Among 13 crystals that contain tellurium, we look for a mean nearest-neighbour distance of 2.826 Å within 0.020 Å. Candidates are run one after another, with PBE in VASP. We already have the mean atomic mass for each crystal, listed below.

| candidate | structure | mean atomic mass (u) |
|---|---|---|
| Ba2CuTe3 | P-6 | 120 |
| PdTeSe | P3m1 | 104 |
| LaSbTe3 | P2_1/m | 129 |
| CdPbTe2 | Pmn2_1 | 144 |
| ScAuTe2 | P4/mmm | 124 |
| AlInAg2Te4 | I-4 | 108 |
| MgCdHg2Te3S | Aem2 | 119 |
| Zn5Cd2Te6S | R3m | 96 |
| ZnHg2Te3 | C2 | 142 |
| Cd4TeSe2S | Pmm2 | 96 |
| Na2TeO4 | Fddd | 34 |
| SiTe2 | I-42d | 94 |
| ZnCo2Te4 | spinel | 99 |

Among crystals that contain tellurium, mean atomic mass and mean nearest-neighbour distance mostly rise together: a higher mean atomic mass tends to mean a larger mean nearest-neighbour distance. This guides our choice. The first candidate is AlInAg2Te4. Its mean nearest-neighbour distance comes out as 2.724 Å. The value is below the target. We move to a higher mean atomic mass and try MgCdHg2Te3S (119 u), which gives 2.697 Å. The result for MgCdHg2Te3S moved away from the target, against the rule of thumb. So the mean atomic mass is not all that counts. We continue. Since the result is too low, the next candidate has a higher mean atomic mass: ScAuTe2, at 124 u, giving 3.118 Å. Since the result is too high, the next candidate has a lower mean atomic mass: Ba2CuTe3, at 120 u, giving 2.825 Å. That matches 2.826 Å. The search ends after four runs.